## Search for the biaxial strain in the (0001) plane that sets the density of TiSnS4 (P3m1)

At what biaxial strain in the (0001) plane does the density of TiSnS4 (P3m1) reach 3.85 g/cm³, within 0.01 g/cm³? Calculations with PBE+D3(BJ) in VASP are used to answer this. Calculations are available only at -2, -1, 0, +1 and +2 %.

We start at 0 %, which gives 3.95 g/cm³. It is known that stretching a crystal usually lowers its density. With the value so far too high, the search moves to +1 %, which yields 3.90 g/cm³. Drawing a straight line through the last two results gives about +2.0 % for the target. We use +2 %, the nearest available setting, and obtain 3.85 g/cm³. The target value 3.85 g/cm³ is reached within the tolerance, which ends the search.